We seek, among 15 crystals that contain tin, a crystal with a volume per atom of 28.61 Å³ to within 0.60 Å³. Each candidate is calculated in turn with PBE, using the unnamed code.

The mean atomic mass is already known for every candidate and is listed in the table below.

```
candidate           mean atomic mass (u)
Zn6SnSe7 (I4/mmm)                   76.0
Ge5Sn3 (P-43m)                      89.9
Zn5Sn (R32)                         74.3
Cu2ZnSnSe4 (I-42m)                  78.4
Si3Ge4Sn (P-4m2)                    61.7
NaSn2As2 (C2/m)                     82.1
Sn4Te3Se (Pm-3m)                   117.1
SnPb3TeSe3 (Cm)                    138.1
Rb2SnF6 (P-3m1)                     44.8
Ca2ZrSnO6 (I4/m)                    38.6
HfSn3S8 (P-4m2)                     65.9
Si4Ge3Sn (Fmm2)                     56.1
Na6ZnAlSn (C2/m)                    38.8
Zr3TiAl3Sn (Pm)                     65.1
Ti5SnP6 (C2/m)                      45.3
```

For crystals that contain tin, earlier results suggest a simple guide: a higher mean atomic mass usually comes with a larger volume per atom. The choice of candidates follows this rule. The search starts with Ca2ZrSnO6, and the result is 13.20 Å³. The value is below the target, and the next candidate is therefore Sn4Te3Se, whose mean atomic mass of 117.1 u is higher. Its result is 31.66 Å³. This is too high, so a crystal with a lower mean atomic mass comes next: Ge5Sn3, whose mean atomic mass is 89.9 u. It gives 28.46 Å³. The value lies within the tolerance, so this is the crystal the search was meant to find.